Among 10 crystals of space group P3m1, one is sought with a minimum optical phonon frequency of 136 cm⁻¹, within 5 cm⁻¹. Since each minimum optical phonon frequency must be calculated with r2SCAN+D3(BJ)-ATM in the unnamed plane-wave code, the candidates are taken one by one. For each candidate, the bulk modulus has already been calculated. These values are collected in the following table.

\begin{tabular}{lr}
\hline
candidate & bulk modulus (GPa) \\
\hline
ScInN2 & 145 \\
AlGa2As2P & 80 \\
GeSeS & 37 \\
Al3AsP2 & 87 \\
Al3Sb2As & 62 \\
Ga3InTe2Se2 & 26 \\
InBPN & 140 \\
Ga3InTeSe3 & 27 \\
Al2SbAs & 65 \\
Al2InSbP2 & 71 \\
\hline
\end{tabular}

Among crystals of space group P3m1, a higher bulk modulus has mostly been found together with a higher minimum optical phonon frequency in earlier results. The search makes use of this.

The search opens with Al3AsP2. Its minimum optical phonon frequency is 83 cm⁻¹. Since the value lies below the target, InBPN follows, with its higher bulk modulus of 140 GPa. It yields 135 cm⁻¹. The result falls within the tolerance, and the search among the crystals stops here after two runs.